### Crystals that contain strontium: identification of a crystal with a specified formation energy

Among 11 crystals that contain strontium, a crystal with a formation energy of -0.760 eV/atom, within 0.100 eV/atom, was sought. The formation energy was calculated for one candidate at a time with PBE in GPAW. Earlier calculations give the following values of the volume per atom for the candidates.

```
candidate                 volume per atom (Å³)
BaSrHf6O12 (R3m)                          13.4
SrCoO2 (P4/mmm)                           13.4
Sr2ZrTiO6 (P4/mmm)                        13.3
Ba3Na2SrLi2H12 (P-4m2)                    13.6
SrCu2P2O6 (I4/mcm)                        15.0
Sr2ZrTiO6 (P4mm)                          13.5
Sr2VO4 (I4/mmm)                           13.4
Sr2LuIn (Heusler)                         35.9
Sr2TiRuO6 (P4/mmm)                        12.2
Sr2Y2P2C (P-6m2)                          27.2
SrVO3 (cubic perovskite)                  11.6
```

Within crystals that contain strontium, earlier results link a larger volume per atom to a higher formation energy in most cases. The candidates were chosen on this basis.

The first candidate is SrCoO2, with a formation energy of -1.768 eV/atom. This is below the target, so a crystal with a larger volume per atom was chosen next: SrCu2P2O6, whose volume per atom is 15.0 Å³. It gives -1.290 eV/atom. To raise the result, a candidate with a larger volume per atom was selected: Sr2Y2P2C, with 27.2 Å³. It gives -0.561 eV/atom. The search was stopped after three runs. According to the results so far and the rule used to select candidates, the sought crystal should have a volume per atom in the range 15.0 Å³ to 27.2 Å³. No untried candidate lies in this range, and the closest value obtained was -0.561 eV/atom, for Sr2Y2P2C.